The aim here is to find the pressure for which RuO2 (rutile) has a lattice parameter a of 4.4684 Å, to within 0.0030 Å. Calculations were carried out with VASP at the PBEsol level. Runs are available at 0, 3, 6 and 9 GPa and at no other settings.

The initial setting of 6 GPa results in 4.4280 Å.

The value obtained so far is too low. Since pressure usually shortens the lattice parameters, the next run was made at 0 GPa, which gives 4.4663 Å. With the target of 4.4684 Å now matched within the tolerance, the search ends after two runs.